This workflow looks for the strain along [001] under uniaxial stress that brings the volume per atom of ReNCl4 (I4) to 22.489 Å³, with a tolerance of 0.010 Å³. The calculations use r2SCAN+rVV10 in VASP 6.6.1. Runs are available only at the following settings: 0, +0.8, +1.6 and +2.4 %.

The search starts at +2.4 %, where the result is 22.651 Å³.

So far the value is too high. It is known that stretching a crystal usually gives it more volume, and this points to +0.8 % as the next setting. The run there returns 22.492 Å³.

The search is complete after two runs, because this value is within the tolerance.